Finding a crystal with a set surface energy among films with (10-11) faces that contain titanium

The task is to find which of 8 films with (10-11) faces that contain titanium has a surface energy of 2.2 J/m², within 0.1 J/m². The surface energy is calculated for one candidate at a time, with r2SCAN in the unnamed code.

Earlier calculations give the mean nearest-neighbour distance for every candidate. They are listed below.

```
candidate	crystal structure	film	mean nearest-neighbour distance (Å)
TiFeO3(10-11)	R-3	8.3 Å	1.87
Ti6NO(10-11)	P-31c	8.0 Å	2.04
TiB2(10-11)	P6/mmm	10.1 Å	1.92
TiNiO3(10-11)	R-3	8.4 Å	1.86
Ti2O(10-11)	CdI2 type	11.4 Å	2.09
Ti3Sn(10-11)	P6_3/mmc	6.9 Å	2.71
Ti(10-11)	P6/mmm	20.5 Å	2.68
TiZnO3(10-11)	R-3	16.7 Å	1.88
```

Among films with (10-11) faces that contain titanium, a larger mean nearest-neighbour distance mostly goes with a higher surface energy. The search uses this to pick candidates.

1. The first run is for TiNiO3(10-11). It gives 1.5 J/m².
2. The target is higher than this. A larger mean nearest-neighbour distance is needed. Ti2O(10-11), with 2.09 Å, yields 1.8 J/m².
3. This result is too low. A crystal with a larger mean nearest-neighbour distance is therefore next. This is Ti(10-11), with a mean nearest-neighbour distance of 2.68 Å. It gives 2.2 J/m².

This is within the tolerance. This crystal is the one sought.